## Finding the strain along [111] under uniaxial stress at which PbSe (rock salt) reaches a target volume per atom

Calculations with PBEsol in the unnamed plane-wave code are used to determine the strain along [111] under uniaxial stress at which the volume per atom of PbSe (rock salt) equals 28.30 Å³, within a tolerance of 0.02 Å³. Only the settings -3.6, -2.4, -1.2 and 0 % can be used in the calculations.

Starting at 0 %, the value comes out as 28.40 Å³. Because the current value is too high and stretching a crystal usually gives it more volume, the setting is moved accordingly. The run at -1.2 % gives 28.29 Å³. Since this is within the tolerance, the search is complete.